# Finding the right pressure for a target density of BeSe (NiAs type)

For BeSe (NiAs type), which pressure brings the density to 5.390 g/cm³, give or take 0.020 g/cm³? We find out by running HSE06 in the unnamed plane-wave code. Only the settings 0, 2, 4, 6 and 8 GPa can actually be computed here.

Starting at 0 GPa, we obtain 5.004 g/cm³. We are too low at the moment. Recall that pressure raises the density. Following that, we try 2 GPa next, which gives 5.105 g/cm³.

A straight line through the last two runs reaches the target at about 7.6 GPa. The nearest available setting is 8 GPa, and it gives 5.379 g/cm³. That is within the tolerance, so the search ends here after three runs.